On the choice of strain along [11-20] under uniaxial stress that gives Ga2SeS (P-6m2) a desired minimum direct gap

For Ga2SeS (P-6m2), the aim is to find the strain along [11-20] under uniaxial stress at which the minimum direct gap comes to 0.99 eV within 0.01 eV. Calculations with optB88-vdW, carried out in CP2K 2026.2, settle the matter. Before these calculations were made, the structures had been relaxed with a different method, PBE+D3(BJ). Runs are possible at no settings other than -2.4, -1.6, -0.8 and 0 %, so the question can be answered only to within the spacing of this set.

Starting at 0 %, one obtains 0.85 eV.

The search began at an end of the available settings, where the result proved too low. With every remaining option on the opposite side, the natural next step was -0.8 %, and it produced 0.92 eV.

A linear estimate from the last two results places the target at about -1.60 %, so the next run is made at -1.6 %, the closest setting available, and gives 0.99 eV.

This meets the target 0.99 eV within the tolerance, which concludes the search after three runs.